For La2IrSn4 (Amm2), the aim was to find the biaxial strain in the (010) plane at which the volume per atom came to 27.3 Å³, to within 0.1 Å³. This was done by calculations with PBE, using VASP. No settings other than 0, +1, +2 and +3 % could be used for the runs.

The value obtained in the first run, at +1 %, was 27.6 Å³.

The value obtained so far was too high. Since stretching a crystal usually gives it more volume, the next run used 0 %, which gave 27.3 Å³. The result was therefore close enough to the target of 27.3 Å³, and no further runs were made.